This entry searches for the pressure at which FeC5O5 (C2/c) has a volume per atom of 12.2 Å³, within 0.2 Å³. All runs use HSE06+D3 in VASP. Runs are available only at 0, 1.5, 3 and 6 GPa.

First run: 3 GPa, giving 13.3 Å³.

The value is too high, and pressure lowers the volume per atom. So 6 GPa comes next. It gives 12.2 Å³. This is within the tolerance. The search ends.